Dependence of the volume per atom of TiB2 (P6/mmm) on isotropic strain

For TiB2 (P6/mmm), we seek the isotropic strain giving a volume per atom of 7.70 Å³, with a tolerance of 0.05 Å³, from LDA calculations carried out in the unnamed plane-wave code. Calculations are available only at -2, 0, +1 and +2 %.

The calculation at +2 %, the starting point, gives 8.68 Å³. The value so far is too high. Since a stretched lattice has more volume per atom, the next run used 0 %, which gave 8.18 Å³. A straight line through the two most recent points meets the target near −1.9 %. The run at −2 %, the nearest possible setting, yields 7.69 Å³. With this, the search for 7.70 Å³ is complete after three runs.